# Searching among crystals that contain carbon for a given shear modulus

Which of 11 crystals that contain carbon reaches a shear modulus of 54 GPa, within 5 GPa? To answer this, the shear modulus is calculated with PBE in the unnamed code, one candidate after another.

Earlier calculations have already provided the formation energy for every candidate, and these values are collected below.

| candidate | structure | formation energy (eV/atom) |
|---|---|---|
| Si6GeSn2C3 | Cm | 0.36 |
| TiNbInC | P-6m2 | -0.62 |
| WC | wurtzite | 0.42 |
| Sc4C3N | Pm-3m | -0.61 |
| LiMgC12 | P6/mmm | 0.01 |
| GeSn4C3 | P-43m | 0.79 |
| ZrSiC2 | P6_3mc | -0.04 |
| Si4GeC5 | P3m1 | -0.13 |
| TiSiC2 | P-4m2 | -0.07 |
| Zr3Hf2NbC3N3 | P31m | -1.14 |
| WMoC | I-4m2 | -0.08 |

For crystals that contain carbon, earlier results indicate that a higher formation energy mostly comes with a lower shear modulus. This relation is used to direct the search.

Starting with Sc4C3N, the calculation gives a shear modulus of 90 GPa.

Since this is too high, a crystal with a higher formation energy is taken next: Si4GeC5, with a formation energy of -0.13 eV/atom, which gives 176 GPa.

Against the rule of thumb, Si4GeC5 takes the value further from the target, so the formation energy evidently does not decide the outcome on its own. The search goes on from here. Because the value exceeds the target, GeSn4C3 is tried next, since its formation energy of 0.79 eV/atom is higher. It returns 54 GPa.

With this result, the crystal in question is identified as the one that was sought, after three runs in total.